A longitudinal speed of sound of 4.528 km/s, within 0.100 km/s, is to be found among 11 crystals that contain titanium. Calculations with PBEsol in the unnamed plane-wave code are carried out for one candidate at a time. The table below lists the mean nearest-neighbour distance of the candidates, as obtained in earlier calculations.

| candidate | structure | mean nearest-neighbour distance (Å) |
|---|---|---|
| TiAlAg2 | P4mm | 2.781 |
| Ti2TaBi | P4/mmm | 2.865 |
| Mg4TiSiO8 | F-43m | 1.833 |
| Ti6AlSnC2 | Fm-3m | 2.257 |
| TiAl2Rh | P4/mmm | 2.739 |
| TiTaNbN3 | I4mm | 2.123 |
| Ti5Ni3 | P4/mmm | 2.579 |
| HfTi2N3 | P-3m1 | 2.143 |
| Ti3Ni2 | P-3m1 | 2.496 |
| BaSrHfTiO6 | Pmmm | 2.153 |
| Zr2TiZn3N6 | P31m | 2.002 |

Earlier results for crystals that contain titanium show that those with a larger mean nearest-neighbour distance mostly have a lower longitudinal speed of sound. This is used to guide the choice of candidates.

1. As the first candidate, TiAl2Rh is taken. Its longitudinal speed of sound comes out as 6.524 km/s.
2. This result is too high, so a crystal with a larger mean nearest-neighbour distance is taken next: Ti2TaBi, with a mean nearest-neighbour distance of 2.865 Å. It gives 4.517 km/s.

This crystal is therefore the one that was sought, and the search ends.